Task: find which of 14 crystals of space group Pm that contain tellurium has a mean nearest-neighbour distance of 2.81 Å, within 0.01 Å. Mean nearest-neighbour distance calculated one candidate at a time with PBEsol in VASP 6.6.1. Mean atomic mass is available for every candidate:

```
candidate,mean atomic mass (u)
Zn2Cd2Te3S,96.3
MgZn2CdTe4,97.2
Sn4TeSeS2,93.2
Mg5ZnTeSe3S2,51.3
Mg2Zn2CdTe5,93.0
MgZn3Te2SeS,73.3
Mg2Hg2TeSe3,101.8
Mg8TeSeS6,37.1
Cd4Te2SeS,102.0
MgHg3Te4,142.1
Zr2Sn2Te3SeS4,84.2
Cd3HgTe4,131.0
MgZn3Cd4Te5Se3,96.6
BaSrTe2O6,57.6
```

Earlier results for crystals of space group Pm that contain tellurium show that a higher mean atomic mass mostly goes with a larger mean nearest-neighbour distance. This guides the choice of candidates here. First candidate: Cd4Te2SeS. Mean nearest-neighbour distance: 2.63 Å. To bring the result up, Cd3HgTe4 is calculated next, with a higher mean atomic mass of 131.0 u. It gives 2.81 Å. This crystal fits. No further candidates checked.